For La4S3O3 (P2/m), we look for the pressure that brings the change in volume per atom to -5.41 %, allowing a tolerance of 0.20 %. Each run is a calculation with PBEsol in VASP. We should keep in mind that runs can only be made at the following settings: 1.5, 3, 4.5 and 6 GPa.

We begin at 6 GPa and obtain -6.86 %. The first run used a setting at one end of the available range, and its value came out too low. Only settings on one side remain, so the next run uses 4.5 GPa. It gives -5.42 %. The result is close enough to the target of -5.41 %, and no further runs are needed.